My question here is simple: what share of Ti replaced by Ta brings the density of TiB2 (P6/mmm) to 12.55 g/cm³, give or take 0.40 g/cm³? To find out, I ran PBEsol calculations in VASP. Only the following settings could be computed: 0, 33.3, 66.7 and 100 %.

At 0 %, the result is 4.59 g/cm³. Because I had started at an extreme setting and fallen short, there was only one direction left to go. I moved to 66.7 % and obtained 9.92 g/cm³. Drawing a straight line through the last two results, I expect the target near 100 %. I ran the closest available setting, 100 %, and got 12.39 g/cm³. This is within the tolerance, so the search is over.